From a set of 13 sheets that contain selenium, a crystal with an electron affinity of 5.45 eV, allowing a deviation of 0.07 eV, is to be found. Each candidate is calculated individually in SIESTA at the LDA level. Relaxed structures from PBE+D3(BJ) served as input for the calculations reported here. Earlier calculations provide the band gap for each candidate. These values are collected below.

| candidate | form | band gap (eV) |
|---|---|---|
| Mo2SeS3 | single layer | 1.72 |
| ZrHf3Se8 | 2 layers | 0.31 |
| GeSn2Se6 | 3 layers | 0.31 |
| TiSnSe4 | 2 layers | 0.00 |
| Hf3TeSe5 | single layer | 0.27 |
| Ga3Se2S | single layer | 2.10 |
| In4Se3S | single layer | 1.65 |
| NbSeSBr2 | 2 layers | 1.31 |
| ZrHfSeS5 | 2 layers | 0.60 |
| MoSe2 | 3 layers | 0.94 |
| Pt4SnSe10 | 2 layers | 0.30 |
| Sb2Se3 | single layer | 0.80 |
| ZrHf2Se6 | 4 layers | 0.24 |

In earlier results for sheets that contain selenium, the electron affinity is mostly smaller when the band gap is larger. The selection of candidates is based on this.

For Mo2SeS3, the first candidate, the calculated electron affinity is 4.25 eV.

This result is below the target, so a crystal with a smaller band gap is taken next: ZrHf3Se8, whose band gap is 0.31 eV. It gives 5.39 eV.

The search ends here, since this crystal reaches the target of 5.45 eV within the tolerance after two runs.